For GaInO3 (R3c), the aim was to find the biaxial strain in the (11-20) plane at which the density reaches 7.07 g/cm³, to within 0.01 g/cm³. The calculations were made with PBEsol in Quantum ESPRESSO 7.5. Please keep in mind that the runs are restricted to -1.6, -0.8, 0, +0.8 and +1.6 %.

The first run, at 0 %, gave 7.01 g/cm³. With the result too low, I relied on the fact that stretching a crystal usually lowers its density. That points towards -0.8 %, which gave 7.07 g/cm³. With this result the target is met within the tolerance, after two runs.